Here the task is to tune the strain along [001] under uniaxial stress until the density of W7Mo (P-4m2) is 17.907 g/cm³, within 0.010 g/cm³. The runs are done with PET-OMAD-S in UPET 0.3.1. Keep in mind that runs exist for -1.6, -0.8, 0, +0.8 and +1.6 % only.

The first run, at 0 %, gives 18.056 g/cm³. So far the value is too high. Since stretching a crystal usually lowers its density, the next run uses +1.6 %, which gives 17.911 g/cm³. This lies within the tolerance of the target, so no further runs are needed.